# Selecting a crystal with a prescribed band gap from crystals of four elements

Which of 12 crystals of four elements has a band gap of 0.746 eV, within 0.100 eV? The band gap is calculated with WC in Quantum ESPRESSO for one candidate at a time. The geometries had been optimized with r2SCAN prior to the calculations reported here.

The mean atomic mass of each candidate is already known and is listed below.

```
candidate,mean atomic mass (u)
Sc3Al3In2N8 (Cm),34.84
Ba2TiNbO6 (P4/mmm),51.14
ZrMoCN (R3m),53.30
SrSn2PbO6 (P4/mmm),62.82
KScZr2O6 (Amm2),36.25
Na3Ga2Tl3N6 (P-6),64.69
CoPdSbAs (Pmm2),90.51
AlGaInSb3 (P1),96.13
Cd2HgC3N6 (C2/m),45.46
LaMgScO4 (I4mm),38.88
YSc2Ga2N5 (R3m),38.83
In2CdGeAs4 (I-42m),89.30
```

For crystals of four elements, earlier results indicate that the mean atomic mass and the band gap mostly move in opposite directions: a higher mean atomic mass tends to accompany a smaller value of band gap. The choice of candidates follows this.

1. The search starts with KScZr2O6, whose band gap comes out as 3.391 eV.
2. Because the result is too high, In2CdGeAs4 is calculated next. Its mean atomic mass of 89.30 u is higher, and it yields 0.000 eV.
3. Too low a value calls for a lower mean atomic mass, so Na3Ga2Tl3N6 (64.69 u) follows. It gives 0.000 eV.
4. Because the result is too low, Ba2TiNbO6 is calculated next. Its mean atomic mass of 51.14 u is lower, and it yields 0.000 eV.
5. The result lies below the target. The search therefore moves to YSc2Ga2N5, whose mean atomic mass is lower at 38.83 u, and obtains 0.773 eV.

This crystal matches the target 0.746 eV, so the search stops here after five runs.